The task is to find, among 12 crystals that contain titanium, one with a shear modulus of 36 GPa, within 4 GPa. Candidates are calculated one after another with PET-OMAD-S in UPET. For each candidate, the mean nearest-neighbour distance is available from earlier calculations:

| candidate | structure | mean nearest-neighbour distance (Å) |
|---|---|---|
| TiMoSeS | P3m1 | 2.451 |
| TiAlW2 | P4/mmm | 2.683 |
| Hf3TiC2N2 | P4mm | 2.181 |
| Mg2TiSnO6 | R3 | 1.973 |
| TiRu2Si | P4/mmm | 2.570 |
| Ti6ZnSn | P-6m2 | 2.842 |
| HfTiSi2Ge2 | C2 | 2.624 |
| TiAl2WSn2 | Cc | 2.698 |
| ScTi7 | P-6m2 | 2.857 |
| Ti3Ta2 | P3m1 | 2.875 |
| Ti3Sb | Pm-3n | 2.652 |
| TiNbSiC | R3m | 2.272 |

We can use a trend from earlier results for crystals that contain titanium: those with a larger mean nearest-neighbour distance mostly show a lower shear modulus.

First, TiMoSeS is calculated, with a result of 102 GPa. Because the last result is too high, the next choice is Ti3Ta2, a crystal with a larger mean nearest-neighbour distance (2.875 Å). It gives 24 GPa. From a straight line through the two most recent results, the target corresponds to a mean nearest-neighbour distance of about 2.810 Å. The closest remaining crystal is Ti6ZnSn (2.842 Å), with a result of 65 GPa. The result lies above the target, so we pick ScTi7, whose mean nearest-neighbour distance of 2.857 Å is larger. Its result is 38 GPa. With this result inside the tolerance, the search stops here, after four runs.